Which of the crystals of space group P4/mmm has the wanted volume per atom

We look for a crystal with a volume per atom of 13.9 Å³, allowing 0.5 Å³. There are 11 candidates, all crystals of space group P4/mmm. The calculations use MACE-MPA-0 in MACE 0.3.16, one candidate at a time. The mean atomic mass of each candidate is already known:

| candidate | mean atomic mass (u) |
|---|---|
| Ba4Hf5PbO15 | 75.6 |
| Sr2AsH | 62.8 |
| Mg5ZnSe6 | 55.1 |
| MnNi6Pd5 | 78.3 |
| Ge3SnTeSe3 | 87.6 |
| YAlN2 | 36.0 |
| Zr2AlAgO6 | 41.3 |
| LaYV2O6 | 42.6 |
| ZrMoN2 | 53.8 |
| LuPb2AsO6 | 76.0 |
| FePt6Si | 156.8 |

The rule for crystals of space group P4/mmm is simple. A higher mean atomic mass mostly comes with a larger volume per atom. So mean atomic mass guides the search. We begin with Ge3SnTeSe3 and get 25.1 Å³. The result is above the target. We pick a crystal with a lower mean atomic mass. This is YAlN2, at 36.0 u. It gives 12.3 Å³. The last two results give a straight line. The target lies at a mean atomic mass of about 42.4 u. Of the candidates left, LaYV2O6 is closest (42.6 u). It gives 12.1 Å³. The result for LaYV2O6 moved away from the target. This goes against the rule of thumb. So the mean atomic mass is not all that counts. The search goes on. Result below target. Next candidate ZrMoN2, whose mean atomic mass of 53.8 u is higher. It gives 11.3 Å³. This is further from the target, not closer. So the mean atomic mass is not the only factor. We go on with the search after ZrMoN2. Since the value fell short of the target, the next candidate had a higher mean atomic mass. This was LuPb2AsO6 (76.0 u), which gave 13.8 Å³. This crystal fits. The search stops here.